At which strain along [110] under uniaxial stress does the minimum direct gap of BaNaZrBiO6 (P4/nmm) come to 2.08 eV, within 0.01 eV? We answer this with r2SCAN calculations in VASP 6.6.1. The workflow supports runs at -1.5, -1, -0.5 and 0 % and at no other settings.

Our first run is at 0 % and gives 2.00 eV.

A first run at the outermost setting gave a value that was too low. The only way to go from there is toward the other end, so we tried -0.5 % next and got 2.03 eV.

The linear estimate from the last two runs is about -1.33 %. The nearest setting we can use is -1.5 %, and it gives 2.09 eV.

That is within the tolerance, so the search stops here.